### Zn2SeS (R3m): finding the pressure that gives the wanted volume per atom

At what pressure does Zn2SeS (R3m) get a volume per atom of 20.53 Å³, within 0.04 Å³? Calculations with SevenNet-l3i5+D3(BJ) in SevenNet answer that. Runs were only possible at 0, 1, 2 and 3 GPa, so the answer is limited to those points.

I began at 0 GPa and got 21.10 Å³. Here the physics helps: pressure lowers the volume per atom. With the current value too high, the search moves to 1 GPa, giving 20.82 Å³. Linearly, the last two runs point to about 2.0 GPa. I used 2 GPa, the nearest setting, and got 20.55 Å³. With that, the target is met within tolerance and no further runs are needed.